Finding the biaxial strain in the (001) plane at which the volume per atom of ZrVC2 (P4/mmm) is 11.319 Å³, within 0.040 Å³, took several PBEsol calculations in Quantum ESPRESSO, which I describe below. I should add that I can only run the calculations at -1.5, 0, +1.5 and +3 % and at nothing in between.

To begin with I tried 0 %, which gave 10.811 Å³. Since the value was too low and stretching a crystal usually gives it more volume, the sensible next step was +3 %. It gave 11.341 Å³. Since this lies within the tolerance, the search was complete after two runs.